Target: a minimum direct gap of 1.95 eV for Na4SnS4 (P-42_1c), within 0.01 eV. Variable: thickness of a film with (001) faces. Method: LDA in VASP. The atomic positions and cells were relaxed with PBEsol before this step. Only the following settings are available: 3.5, 6.9, 10.4 and 13.9 Å.

The search begins at 6.9 Å, with a result of 2.00 eV. The result exceeds the target. To find the direction, a second run is made at 13.9 Å. Result: 1.95 eV. This lies within the tolerance. The search ends.